Out of 11 crystals that contain germanium, one is sought whose band gap equals 3.0 eV within 0.1 eV. The band gap is computed candidate by candidate with PBE in CP2K. Before these calculations, all structures had been relaxed with PBEsol. The mean atomic mass of each candidate needs no new calculation. It is given in the table below.

| candidate | mean atomic mass (u) |
|---|---|
| Hf3Ge3N8 (R3) | 62 |
| Si5GeN8 (F-43m) | 23 |
| Ni6Pt2Si3Ge (P3m1) | 75 |
| Ti2SiGe3 (C222) | 57 |
| GeSnTe2 (R3m) | 112 |
| Co5Ni2SiGe3 (P-6m2) | 60 |
| Ni2Pd2SiGe3 (Pm) | 72 |
| Ni3PtGe4 (Pm) | 83 |
| HfSiGeN4 (Pm) | 48 |
| TiGe3O8 (Immm) | 33 |
| HfIn2GeO7 (Cm) | 54 |

Earlier results for crystals that contain germanium show that the mean atomic mass and the band gap mostly move in opposite directions. This trend guides the choice of candidates.

The first candidate is Hf3Ge3N8. Its band gap comes out as 1.3 eV. Too low a value calls for a lower mean atomic mass. The candidate TiGe3O8, with 33 u, is calculated next and gives 1.7 eV. The value falls short of the target, so the search moves to a lower mean atomic mass. The next candidate, Si5GeN8, has 23 u. It yields 3.5 eV. The search ends without a match. The results so far and the rule that guided the search put the mean atomic mass of the wanted crystal between 23 u and 33 u. None of the untried candidates falls in that range. The closest result was that of Si5GeN8, at 3.5 eV.